For AlGa3In2P6 (Cm), the volume per atom depends on the share of P replaced by As. The aim is a volume per atom of 23.1 Å³, within 0.1 Å³. We calculate it with MACE-MPA-0 in MACE. Calculations are available only at the following settings: 0, 16.7, 50, 83.3 and 100 %.

We begin at 0 %. The result is 22.7 Å³. The value from the first run is too low. That run used the outermost setting, so nothing lies further in that direction. We therefore turn to 16.7 %, and obtain 23.2 Å³. The target of 23.1 Å³ is thus met. The search required two runs.